We seek the biaxial strain in the (110) plane for which the volume per atom of TiN (rock salt) equals 9.743 Å³ within 0.010 Å³. The calculations are done with MEAM using LAMMPS. Only the settings -0.5, 0, +0.5 and +1 % were available for the runs.

A first calculation at +0.5 % returns 9.674 Å³.

The value obtained so far is too low. Since stretching a crystal usually gives it more volume, the search moves to +1 %. This run gives 9.740 Å³. The result is within the tolerance. No further runs are needed.